This section searches for the shear strain between [001] and [110] that gives GaAs (zinc blende) a band gap of 0.336 eV, within 0.010 eV, using PBEsol in the unnamed plane-wave code. The available settings are 0, +2.25, +4.5 and +6.75 %. Calculations at any other setting cannot be requested.

Our first setting is 0 %. The result is 0.421 eV. With the first result too high and the first setting already at the edge of the range, there is only one direction left to search. Running +2.25 % next gives 0.331 eV. With that, the target is reached within the tolerance and the workflow stops.